For GaP (R-3m), the question is at which biaxial strain in the (0001) plane the mean nearest-neighbour distance reaches 2.2860 Å, within 0.0010 Å. Calculations with LDA in GPAW 26.7.0 answer it one run at a time. It helps to keep in mind that the calculations cover just -1.5, -0.75, 0, +0.75 and +1.5 %, and nothing beyond these settings.

A first calculation at +1.5 % yields 2.2957 Å.

With the current result too high, physics offers a clear hint: stretching a crystal usually moves its atoms apart. Following that hint, the search moves to +0.75 %, which gives 2.2885 Å.

The result has moved toward the target but has not reached it, so we continue to 0 % and get 2.2815 Å.

The target of 2.2860 Å lies between the results for 0 % and +0.75 %, two neighbouring settings, but neither of them comes within the tolerance. The closer of the two is +0.75 %, with 2.2885 Å. A straight line drawn between the two results would reach the target at about +0.48 %.